A search over the strain along [0001] under uniaxial stress for a target volume per atom of LaNiSnH2 (P6_3/mmc)

The task is to find the strain along [0001] under uniaxial stress that brings the volume per atom of LaNiSnH2 (P6_3/mmc) to 14.965 Å³, within 0.030 Å³. Each run is a calculation with r2SCAN in the unnamed code. Calculations are available only at the following settings: -3, -1.5, 0, +1.5 and +3 %.

The search starts at 0 %, which gives 14.828 Å³.

The current value is too low. We recall that stretching a crystal usually gives it more volume. This points to +3 % as the next setting, and the calculation gives 15.079 Å³.

On a linear estimate, the target lies at about +1.6 %. The nearest setting we can use is +1.5 %. There the value is 14.953 Å³.

The target of 14.965 Å³ is thus met. The search required three runs.